Pressure as a handle on the volume per atom of BeTe (rock salt)

For BeTe (rock salt), the task is to tune the pressure until the volume per atom is 18.84 Å³ to within 0.10 Å³. The calculations were done with PBEsol in the unnamed plane-wave code. We can only run at -1, 0, 3, 7, 15, 75 and 100 GPa, which means the closest match among those is the best we can report.

First run: 0 GPa, giving 18.63 Å³. As the value is too low and pressure lowers the volume per atom, the search shifts to −1 GPa. That run gave 18.90 Å³. This one is inside the tolerance, which ends the search.